Out of 14 crystals that contain sulfur, we wanted the one whose minimum direct gap is 3.16 eV, give or take 0.10 eV. Each candidate was calculated in turn with WC, using GPAW. For the crystal structures, a relaxation with another method, r2SCAN, was done first. The table below gives the mean atomic mass of each candidate, which was known in advance.

```
candidate,structure,mean atomic mass (u)
MgS2,R-3m,29
MgS,wurtzite,28
Cd3TeS2,Cmc2_1,88
Mg6TeSe3S2,P3m1,48
ZnCd2SeS2,I-4m2,72
GaCuS2,P6_3/mmc,49
Zn2SeS,P3m1,60
BeS,zinc blende,21
ScAgS2,P3m1,54
Al2Se2S,Imm2,49
AgGaS2,I-42d,60
MgS,P6_3mc,28
Zn3CdTeSeS2,Cm,72
Tl3AsSe2S,Cm,125
```

A helpful pattern from earlier work on crystals that contain sulfur is that those with a higher mean atomic mass mostly have a smaller minimum direct gap. We can use that to decide which candidate to try. The first candidate is Cd3TeS2, and its minimum direct gap comes out at 0.81 eV. Too low, so the next choice is a crystal whose mean atomic mass is lower. That is Mg6TeSe3S2, at 48 u, and it comes out at 1.27 eV. The value is too low. Going to a lower mean atomic mass leads to MgS (wurtzite) at 28 u, which gives 3.20 eV. With 3.20 eV, MgS (wurtzite) is close enough to 3.16 eV. That makes three runs altogether.